**Finding the pressure at which ZrO2 (Pnma) attains a chosen volume per atom**

The aim here is to find at which pressure the volume per atom of ZrO2 (Pnma) comes to 11.23 Å³, within 0.03 Å³. I answer this with PBEsol calculations in the unnamed plane-wave code. Calculations can be carried out only at the following settings: -2, -1, 0, 0.3, 0.7, 1.5, 3, 5, 7.5 and 10 GPa.

The initial calculation at 0 GPa resulted in 11.77 Å³.

It is known that pressure lowers the volume per atom. As my value so far was too high, I moved to 0.7 GPa, where the calculation gave 11.72 Å³.

From a linear estimate through the last two points, the target should lie at roughly 7.56 GPa. I chose 7.5 GPa as the nearest available setting, which gave 11.29 Å³.

The last step moved in the right direction but not far enough, so I went on to 10 GPa, which gave 11.15 Å³.

Neither 7.5 GPa nor 10 GPa brought the result within the tolerance, although these adjacent settings bracket the target of 11.23 Å³. The best of the two is 7.5 GPa, at 11.29 Å³. By linear interpolation, the target would be met at approximately 8.57 GPa.

All runs described above are collected below in the order in which they were made.

| pressure (GPa) | volume per atom (Å³) |
|---|---|
| 0 | 11.77 |
| 0.7 | 11.72 |
| 7.5 | 11.29 |
| 10 | 11.15 |